We look for the thickness of a film with (010) faces that brings the electron affinity of InAgS2 (Pna2_1) to 4.867 eV, allowing a deviation of 0.040 eV. Each run uses LDA in VASP. All crystal structures had first been relaxed with r2SCAN, and the calculations start from these. We are restricted to runs at 4.1, 8.2, 12.3 and 16.3 Å.

At 16.3 Å, the first calculation gives 5.152 eV. Next comes 8.2 Å, which gives 4.881 eV. It is chosen because the first run, made at the extreme setting, gave a value that was too high, so only settings on the opposite side are left to try. No more runs are needed, since this result is within the tolerance of the target.